**Searching crystals that contain sulfur for a target band gap**

Task: among 11 crystals that contain sulfur, find one whose band gap is 0.725 eV, within 0.070 eV. Candidates are computed one after another. We use PBEsol+U in VASP 6.6.1. Before these calculations, the structures had been relaxed with r2SCAN. Below, each candidate appears with its known mean atomic mass.

| candidate | structure | mean atomic mass (u) |
|---|---|---|
| ZnIn4P4S | R3m | 68 |
| Zn6Te3Se2S | P3m1 | 80 |
| Zn2SeS | R3m | 60 |
| RbCr5S8 | C2/m | 43 |
| CrCuS2 | R3m | 45 |
| Li2MnSnS4 | Pc | 39 |
| ZnS | R3m | 49 |
| CuInS2 | I-42d | 61 |
| InCuSeS | Cc | 72 |
| Cu2GeTeS2 | Imm2 | 65 |
| Hg6Te3Se2S | P3m1 | 148 |

For crystals that contain sulfur, mean atomic masses and band gaps mostly move in opposite directions in earlier results. So a higher mean atomic mass points to a smaller band gap. The choice follows this rule. We start with Hg6Te3Se2S. The result is 0.000 eV. The result lies below the target. So we move to a lower mean atomic mass. Zn6Te3Se2S, with 80 u, gives 0.678 eV. This crystal is the one we were looking for. The search ends.